At which biaxial strain in the (0001) plane does the in-plane stress of GeSnTeSe (R3m) come to 2.4 GPa, within 0.3 GPa? Calculations with PBEsol in VASP are used to answer this. Runs can be performed at -3, -1.5, +1.5 and +3 %, and at no other setting.

A first calculation at -1.5 % gives -1.4 GPa. It is known that more stretching needs more tensile stress. As the value was too low, the search moved to +1.5 %, and the result was 1.3 GPa. A straight line through the last two runs reaches the target at about +2.7 %. The nearest available setting is +3 %, which gives 2.4 GPa. This lies within the tolerance of the target value, and the search ends here.